We search 13 crystals of three elements for a maximum zone-centre phonon frequency without LO shift of 322.92 cm⁻¹, with a tolerance of 10.00 cm⁻¹. Candidates are calculated one by one using PET-OMat-S+D3(BJ) in UPET. Known values of the mean nearest-neighbour distance from earlier calculations are given for all candidates in the table below.

```
candidate  structure  mean nearest-neighbour distance (Å)
LiBS2          I-42d                                 2.04
LaPS4            I-4                                 2.21
Sr3Se2S        P-6m2                                 3.06
NaScTe2       I4/mcm                                 2.97
Zn2SeS          P3m1                                 2.36
Cu3SbS3          R3c                                 2.27
Sc4InN5         C2/m                                 2.22
Ca6SeS5        P-62m                                 2.83
HgPbTe2         P3m1                                 2.90
Al3Ga5Te8       P3m1                                 2.58
GaAlSb2           Cm                                 2.66
ZnCdO2          P3m1                                 2.03
WMo2Se6           Cm                                 2.53
```

Among crystals of three elements, a larger mean nearest-neighbour distance has mostly gone with a lower maximum zone-centre phonon frequency without LO shift in earlier results. The search uses this to choose candidates. Starting with WMo2Se6, we get 336.77 cm⁻¹. We need a lower value and therefore a larger mean nearest-neighbour distance. The next candidate, Al3Ga5Te8 (2.58 Å), yields 382.73 cm⁻¹. Al3Ga5Te8 does not follow the rule of thumb: its result lies further from the target. Other factors besides the mean nearest-neighbour distance matter, so we continue. We need a lower value and therefore a larger mean nearest-neighbour distance. The next candidate, GaAlSb2 (2.66 Å), yields 327.31 cm⁻¹. This is the crystal the search was looking for.